# Search over biaxial strain in the (0001) plane for a set strain normal to the plane in TiGeO4 (P312)

We want the biaxial strain in the (0001) plane that brings the strain normal to the plane of TiGeO4 (P312) to 0.11 %, give or take 0.03 %. Calculations with r2SCAN, run in VASP, are used to find it. For reference, the available settings are -1, -0.5, +0.5 and +1 %, and no others.

Starting at +0.5 %, the result is -0.16 %. -0.5 % was chosen next because a crystal that is stretched in a plane usually gets thinner across it and the last value was too low. It comes out at 0.12 %. That is near enough to 0.11 %. Search finished after two runs. For the record, interpolation gives about -0.464 % as the setting for exactly 0.11 %.